The question is which of these 8 crystals of three elements has an effective electron mass of 0.10 mₑ, within 0.01 mₑ. The effective electron mass is calculated with PBE in GPAW, one candidate at a time. The crystal structures were relaxed with PBEsol beforehand, and these calculations use those geometries. Earlier calculations give the band gap for every candidate, listed below.

```
candidate,structure,band gap (eV)
BSbO4,I4_1/amd,1.7
BeSiN2,I-42d,3.6
ZrGeO4,Cmmm,1.4
Ge2TeS,Cm,0.5
ZnHgS2,Pmn2_1,0.6
SnC2O6,C222,2.3
TiSiC2,P6_3mc,1.0
Mg2TeS,P-4m2,1.7
```

Earlier results for crystals of three elements show that those with a larger band gap mostly have a larger effective electron mass. That guides the choice of the next candidate.

The search begins with BSbO4, which gives 0.27 mₑ. Too high. The next candidate is ZnHgS2, whose band gap is smaller at 0.6 eV, and it gives 0.10 mₑ. After two runs, the target is met by ZnHgS2 with 0.10 mₑ.